**The Fermi velocity of LiSbS2 (Pmmm) as a function of pressure**

Target: a Fermi velocity of 5.211 ×10⁵ m/s for LiSbS2 (Pmmm), within 0.020 ×10⁵ m/s. Setting: pressure. Method: PBE in Elk 10.4.9. We used structures relaxed with PBEsol. Calculations are available only at 0, 2, 4 and 8 GPa.

The search begins at 0 GPa, with a result of 5.093 ×10⁵ m/s. The search began at an end of the available settings. That result falls short of the target. The next candidate is 2 GPa, on the only side left. It yields 5.201 ×10⁵ m/s. The target is reached within the tolerance. In total, two runs were made.